This section follows a search for the biaxial strain in the (110) plane that brings the density of Ag3Au5 (I4/mmm) to 15.216 g/cm³, with a tolerance of 0.009 g/cm³, based on PBE runs in SIESTA 5.4.2. Runs are available at -1, 0, +1 and +2 % and at no other settings, which means the setting in question can only be one of these.

Starting at 0 %, the calculation gives 15.274 g/cm³.
It is known that stretching a crystal usually lowers its density. With the current value too high, this pointed the search toward +2 %, and the run there gave 15.168 g/cm³.
A linear estimate from the last two results places the target near +1.1 %. The closest setting available is +1 %, where the value is 15.216 g/cm³.
The result is within the tolerance of the target, which concludes the search.